**Search over thickness of a film with (11-20) faces for the minimum direct gap of AlBPN (P3m1)**

Target: a minimum direct gap of 1.693 eV for AlBPN (P3m1), within 0.020 eV. Setting varied: thickness of a film with (11-20) faces. Method: PBEsol in GPAW. The structures used here come from an earlier relaxation with PBE. The data set covers 6.3, 7.9, 9.5 and 11.1 Å and no other settings.

Run 1 is at 9.5 Å. The result is 1.573 eV. Too low. A single run gives no direction, so we try 7.9 Å. The result is 1.685 eV. That is within the tolerance. In total the search took two runs.